Among 12 crystals of space group Pm-3m, one with a Young's modulus of 46 GPa within 10 GPa is sought. SevenNet-0 calculations in SevenNet 0.13.0 treat one candidate at a time. The table lists the volume per atom of every candidate, taken from earlier calculations.

<table>
<tr><th>candidate</th><th>volume per atom (Å³)</th></tr>
<tr><td>Hf4C3N</td><td>12.3</td></tr>
<tr><td>Fe13Si3</td><td>11.2</td></tr>
<tr><td>Ti3VC4</td><td>9.9</td></tr>
<tr><td>TiGa3N4</td><td>9.8</td></tr>
<tr><td>Hf3VC4</td><td>11.8</td></tr>
<tr><td>GaIn3Sb4</td><td>27.9</td></tr>
<tr><td>In8Ag3Au</td><td>25.3</td></tr>
<tr><td>Sb</td><td>30.0</td></tr>
<tr><td>Mn4Co8Pb3Sb</td><td>14.0</td></tr>
<tr><td>Zr3VC4</td><td>12.3</td></tr>
<tr><td>Y4P3S</td><td>22.5</td></tr>
<tr><td>Fe13Sn3</td><td>13.3</td></tr>
</table>

Among crystals of space group Pm-3m, a larger volume per atom has mostly gone with a lower Young's modulus in earlier results. The choice of the next candidate relies on this, within crystals of space group Pm-3m only. A first calculation for TiGa3N4 yields 282 GPa. The next candidate, Y4P3S, has a larger volume per atom of 22.5 Å³ and gives 115 GPa. The last two results, joined by a straight line, point to a volume per atom of about 27.7 Å³. Of the remaining crystals, GaIn3Sb4 (27.9 Å³) is nearest, with 48 GPa. This crystal is the one that was looked for. No further candidates are checked.